The target is a density of 6.942 g/cm³ for RuO2 (rutile), with a tolerance of 0.030 g/cm³. We vary the biaxial strain in the (001) plane and compute each setting with PBEsol in the unnamed code. The setup permits runs at -3, -1.5, 0, +1.5 and +3 %. No intermediate or further settings enter the calculation.

At 0 %, the first calculation yields 7.166 g/cm³. The current value is too high. Since stretching a crystal usually lowers its density, the search moves to +1.5 %, which gives 7.037 g/cm³.

Drawing a straight line through the last two results, we expect the target at about +2.6 %. The run at +3 %, the nearest setting, yields 6.925 g/cm³. This is close enough to the target of 6.942 g/cm³, and the protocol ends after three runs.